This search concerns BaCd (CsCl type): which share of Cd replaced by Zn gives a lattice parameter c of 7.1905 Å, within 0.0200 Å? Each run is a PBEsol calculation in Quantum ESPRESSO 7.5. We can only run the calculations at 0, 33.3, 66.7 and 100 %.

The search opens with a run at 100 %, which gives 6.8846 Å.

The value from the first run, made at the extreme setting, is too low. With only one direction left, we take 33.3 % next. The result is 7.1104 Å.

A straight line through the last two runs reaches the target at about 10 %. The nearest available setting is 0 %, which gives 7.1913 Å.

This meets the target of 7.1905 Å within the tolerance. The search is complete.